**The minimum direct gap of crystals of space group P3m1 that contain nitrogen: picking a crystal that meets a target**

The task: among 13 crystals of space group P3m1 that contain nitrogen, find one with a minimum direct gap of 2.83 eV, give or take 0.10 eV. Each candidate is calculated separately with PBEsol, using CP2K 2026.2.

We start from the volume per atom of the candidates, which earlier calculations provide:

```
candidate  volume per atom (Å³)
Al2GaN3                    10.9
ScGa2N3                    12.5
AlBPN                      11.5
Al5BN6                      9.8
Al2InN3                    12.3
YInN2                      16.8
Ga2InN3                    12.9
YAlInN3                    11.9
YAlN2                      14.3
HfZnN2                     11.9
ScIn3N4                    15.4
ScInN2                     14.9
YScGaN3                    11.7
```

For crystals of space group P3m1 that contain nitrogen, earlier results show the volume per atom and the minimum direct gap mostly moving in opposite directions, so a larger volume per atom suggests a smaller minimum direct gap. That guides our choice. First up is ScIn3N4, with a result of 0.50 eV. Since the result is too low, Al2GaN3 comes next. Its volume per atom of 10.9 Å³ is smaller. The calculation gives 2.88 eV. That matches the target of 2.83 eV, so the search ends with this crystal.